Target: an ionisation energy of 5.206 eV ± 0.004 eV for Sb4Te3Se3 (single layer). Setting varied: strain along a shortest lattice vector under uniaxial stress. Method: PBE in VASP. Runs are available only at 0, +0.75, +1.5 and +2.25 %.

A first calculation at 0 % yields 5.178 eV. The first result, obtained at the outermost setting, is under the target. All remaining settings therefore lie in one direction, and the next run, with +0.75 %, gives 5.207 eV. This is within the tolerance, and the search ends. The exact target of 5.206 eV would lie near +0.724 %, judging by interpolation between runs.